**Locating a specified density of states near the Fermi level among crystals that contain scandium**

The search covers 13 crystals that contain scandium. Target: a density of states near the Fermi level of 0.28 states/eV per atom, tolerance 0.02 states/eV per atom. Each candidate is calculated separately with PBE in SIESTA.

Candidate mean nearest-neighbour distances from earlier calculations are tabulated below.

| candidate | structure | mean nearest-neighbour distance (Å) |
|---|---|---|
| ScTiN2 | Pmmn | 2.15 |
| ScTiC2 | R-3m | 2.22 |
| ScNbGa2 | P4/mmm | 2.89 |
| Sc3InN | Pm-3m | 2.43 |
| KScNb2O6 | P4/mmm | 2.15 |
| ScGe | Cmcm | 2.71 |
| ScCu2 | I4/mmm | 2.68 |
| ScRe2SiC | Cmcm | 2.18 |
| ScTi6Ta | P-6m2 | 2.90 |
| ScTiSb2O6 | Pmm2 | 1.99 |
| NaScInHg | P4/nmm | 3.07 |
| RbScRu2O6 | I-42m | 2.07 |
| CuScO2 | P4/mmm | 2.06 |

Among crystals that contain scandium, mean nearest-neighbour distance and density of states near the Fermi level mostly rise together in earlier results: a larger mean nearest-neighbour distance goes with a higher density of states near the Fermi level. The search uses this.

Candidate 1: RbScRu2O6. Result: 0.63 states/eV per atom. The last value is too high. Moving to a smaller mean nearest-neighbour distance, the next candidate is ScTiSb2O6, with 1.99 Å. It gives 0.29 states/eV per atom. This is the crystal sought, and the search ends.